The question is which pressure brings the density of SiO2 (P3_221) to 2.628 g/cm³, within 0.030 g/cm³. Calculations with r2SCAN in the unnamed code answer it. Runs are available only at 0, 4, 8 and 12 GPa.

Run 1 at 4 GPa yields 2.864 g/cm³.

The value is too high. Since pressure raises the density, the next setting is 0 GPa, which gives 2.635 g/cm³. The target was 2.628 g/cm³. This result is within tolerance, and the search stops here.